The question here is at which strain along [010] under uniaxial stress the transverse strain of Co5RuW2 (Amm2) reaches -0.80 %, within 0.08 %. Calculations with PET-OMat-S in UPET answer it. Since the calculations can only be done at -3, -1.5, +1.5 and +3 %, the question really comes down to which of these settings gets closest.

Starting at +1.5 %, the value is -0.37 %. The current result is too high, and a crystal that is stretched in one direction usually shrinks across it. Putting those two together, the next setting to try was +3 %. It gave -0.75 %. This is close enough to the target of -0.80 %, and the search ends after two runs.